I looked for a crystal among 13 crystals that contain gallium whose band gap is 4.37 eV to within 0.08 eV, computing one at a time with G0W0@PBEsol in VASP 6.6.1. All structures had been relaxed with r2SCAN before these runs.

Each candidate's mean atomic mass is known in advance:

| candidate | structure | mean atomic mass (u) |
|---|---|---|
| GaInAsP | Pmm2 | 73 |
| GaCuO2 | P6_3/mmc | 41 |
| GaIn3P4 | Pm | 67 |
| Al3GaSbAs3 | R3m | 62 |
| VGaO4 | Cmmm | 31 |
| GaPt | CsCl type | 132 |
| Al3GaAs3P | R3m | 51 |
| GaBN2 | P-4m2 | 27 |
| Sc5GaN6 | P-6m2 | 32 |
| GaAlAs2 | P-4m2 | 62 |
| GaN | zinc blende | 42 |
| GaAlAs2 | P3m1 | 62 |
| ScGaIn2N4 | Cm | 50 |

Earlier results for crystals that contain gallium show that a higher mean atomic mass mostly goes with a smaller band gap, which guides the choice here.

I started with GaAlAs2 (P-4m2). Its band gap comes out as 1.76 eV. Too low. A lower mean atomic mass should help, so the next candidate is GaBN2, with a mean atomic mass of 27 u. It gives 4.37 eV. That is the one, so no further candidates need to be checked.